### Locating the shear strain between [1-100] and [11-20] at which Hf (hcp) attains a prescribed density of states near the Fermi level

The question here is at which shear strain between [1-100] and [11-20] the density of states near the Fermi level of Hf (hcp) reaches 0.810 states/eV per atom, within 0.005 states/eV per atom, and calculations with PBEsol in the unnamed code are used to answer it. Only the settings 0, +2.25, +4.5 and +6.75 % are open to calculation, which means that the value in question has to be located within this fixed set.

A first calculation at 0 % yields 0.797 states/eV per atom. Since the first run used a boundary setting and fell short of the target, there was no choice about the direction in which to proceed. The following run, with +4.5 %, gave 0.849 states/eV per atom. The target is now bounded by the results at 0 % and +4.5 %. A run at +2.25 %, which lies between the two, gives 0.813 states/eV per atom. The result falls within the tolerance of the target, and the search is complete after three runs. If one interpolates between the runs, the value of exactly 0.810 states/eV per atom corresponds to about +1.83 %.

The runs described above are collected in the following table in the order in which they were carried out.

```
strain (%)  DOS within 0.2 eV of the Fermi level (states/eV per atom)
0                                                               0.797
4.5                                                             0.849
2.25                                                            0.813
```